The aim here is a lattice parameter a of 3.8636 Å for YbWSnO6 (P4mm), accurate to 0.0030 Å, and the setting to vary is the pressure. All runs use r2SCAN in the unnamed code. We should keep in mind that runs can only be made at the following settings: 0, 3, 6 and 9 GPa.

A first run at 0 GPa yields 3.8831 Å. The value so far is too high. Since pressure usually shortens the lattice parameters, the next setting should lie on the side this indicates, and so we take 3 GPa, which gives 3.8655 Å. That meets the tolerance, and we can stop after two runs.